Search among crystals of space group Cm for a given band gap

The task is to find, among 8 crystals of space group Cm, one whose band gap is 0.54 eV within 0.05 eV. Calculations use LDA in GPAW, one crystal at a time. Structures were relaxed beforehand with rev-vdW-DF2. Already available for all candidates is the mean atomic mass:

```
candidate      mean atomic mass (u)
B5SbN6                        21.65
GaInTe2                      109.94
Bi2Sb2TeSe3S2                109.01
ReMoSe4                       99.67
MgGe2SnO4                     44.03
ReMoTe4                      132.09
ReMoS4                        68.40
Mo4Te7S                      109.09
```

Earlier results for crystals of space group Cm show that those with a higher mean atomic mass mostly have a smaller band gap. This guides the choice here.

1. Calculated first, B5SbN6 has a band gap of 2.79 eV.
2. Above the target. A higher mean atomic mass is tried with Mo4Te7S (109.09 u), which gives 0.52 eV.

This is the crystal that was sought, and the search ends.